# Finding the pressure that gives K2BaGeO4 (I-4) a target minimum direct gap

At which pressure does the minimum direct gap of K2BaGeO4 (I-4) reach 5.507 eV, within 0.040 eV? Calculations with HSE06@PBE in GPAW answer this. All crystal structures had first been relaxed with PBEsol, and the calculations start from these. The available settings are 0, 3, 6 and 12 GPa, and no other values can be run.

A first run is made at 6 GPa, and it gives 5.196 eV. The first result falls short of the target. A second point is needed to see the direction, so we calculate at 12 GPa and get 5.491 eV. The run at 12 GPa gives 5.491 eV, within the allowed range around 5.507 eV. So the answer is 12 GPa, found in two runs.